**Finding a crystal with a wanted minimum direct gap among crystals of space group I-42d**

The question is which of 9 crystals of space group I-42d has a minimum direct gap of 1.20 eV, within 0.04 eV. We calculate the minimum direct gap with PBEsol in the unnamed plane-wave code, one candidate at a time. For each candidate, the formation energy is known from previous calculations, as listed below.

```
candidate  formation energy (eV/atom)
LiBS2                           -0.86
MgHgSe2                         -0.70
YCuTe2                          -0.63
MgGeAs2                         -0.23
AlAuTe2                         -0.23
MgHgS2                          -0.81
Sc2SnTe                         -0.33
BeSnP2                          -0.23
Sc2GeTe                         -0.47
```

Among crystals of space group I-42d, a higher formation energy has mostly gone together with a smaller minimum direct gap in earlier results. That trend helps decide which candidate to try next. The first candidate is MgGeAs2, and its minimum direct gap comes out as 0.68 eV. Since the value is too low, we picked Sc2GeTe, which has a lower formation energy of -0.47 eV/atom. The result is 0.40 eV. For Sc2GeTe the value went the wrong way, which shows that the formation energy alone does not decide the outcome. Since the value is too low, we picked MgHgS2, which has a lower formation energy of -0.81 eV/atom. The result is 1.24 eV. With this value inside the tolerance, the search is complete and this crystal is the answer.